### Setting the in-plane stress of CdTe (rock salt) by varying the biaxial strain in the (111) plane

The question is this. At which biaxial strain in the (111) plane does the in-plane stress of CdTe (rock salt) reach -0.57 GPa, within 0.10 GPa? Calculations with PBEsol in GPAW will answer it. Calculations are available only at the following settings: -1.5, -0.75, +0.75 and +1.5 %.

A first calculation at +1.5 % yields 1.06 GPa. So far the result is too high. It is known that more stretching needs more tensile stress. The search therefore moves to -0.75 %. The value there is -0.53 GPa. The result is close enough to -0.57 GPa. The search is complete after two runs.